Which of 10 crystals that contain tungsten has a formation energy of −1.005 eV/atom, within 0.020 eV/atom? The formation energy is calculated with PET-MAD-S 1.6+D3(BJ) in UPET 0.3.1, one candidate at a time.

For each candidate, the volume per atom is known from earlier calculations:

```
candidate	structure	volume per atom (Å³)
WMoTe2Se2	Pmn2_1	23.279
WSeS	P-3m1	19.314
W2MoS6	Cm	17.826
W2TeSe3	P-6m2	21.849
WMoS4	Cm	17.780
W2Mo2Te5S3	Pm	23.055
WMoSe4	Pmmn	20.798
W3Se2S4	Cm	18.700
WS2	R3m	17.860
W2MoSe2S4	Cm	18.730
```

Among crystals that contain tungsten, a larger volume per atom has mostly gone with a higher formation energy in earlier results. The search uses this to pick the next candidate.

1. For W2TeSe3, the first candidate, the formation energy comes out as −0.468 eV/atom.
2. With the value too high, the next candidate is WMoS4, with a smaller volume per atom (17.780 Å³). It yields −1.045 eV/atom.
3. A linear estimate from the last two results gives a volume per atom of about 18.062 Å³. Of the remaining candidates, WS2 (17.860 Å³) is closest. It yields −1.015 eV/atom.

The search ends with this crystal, which meets the target of −1.005 eV/atom after three runs.